Screening crystals of four elements for a chosen minimum direct gap

Using PBE in Quantum ESPRESSO 7.5, we calculate the minimum direct gap of 8 crystals of four elements one at a time until we find one that reaches 2.046 eV within 0.080 eV. Before these calculations were made, the crystal structures had been relaxed with a different method, PBEsol.

We already know the mean atomic mass of all the candidates, and it is given in the following table.

```json
[
  {"candidate": "La8Te3SO8 (P4/mmm)", "mean atomic mass (u)": 82.7},
  {"candidate": "AlGaIn2Te6 (P1)", "mean atomic mass (u)": 109.2},
  {"candidate": "Li4BN2Cl (P4/mmm)", "mean atomic mass (u)": 12.8},
  {"candidate": "ZnCd4Te3Se2 (Imm2)", "mean atomic mass (u)": 105.6},
  {"candidate": "Sr2ZrHfO6 (P4/mmm)", "mean atomic mass (u)": 54.1},
  {"candidate": "Hg3Pb2Te4Se (Imm2)", "mean atomic mass (u)": 160.6},
  {"candidate": "Zr2HfGeO8 (P-4m2)", "mean atomic mass (u)": 46.8},
  {"candidate": "HfSi2GeO8 (Cmm2)", "mean atomic mass (u)": 36.3}
]
```

For crystals of four elements, earlier results suggest that the mean atomic mass and the minimum direct gap tend to move in opposite directions: a higher mean atomic mass mostly comes with a smaller minimum direct gap. This helps us choose among the candidates. Beginning with HfSi2GeO8, we find a minimum direct gap of 2.735 eV. As the last result is too high, we pick Sr2ZrHfO6, whose mean atomic mass of 54.1 u is higher, and find 3.667 eV. Against the rule of thumb, the result for Sr2ZrHfO6 moved away from the target, so the mean atomic mass alone does not settle the matter. We proceed with the next step. As the last result is too high, we pick AlGaIn2Te6, whose mean atomic mass of 109.2 u is higher, and find 0.644 eV. The straight line through the two most recent results reaches the target at a mean atomic mass of about 83.6 u. Choosing the nearest remaining crystal, La8Te3SO8 with 82.7 u, we find 2.060 eV. That falls within the tolerance, so the search ends here with this crystal after four runs.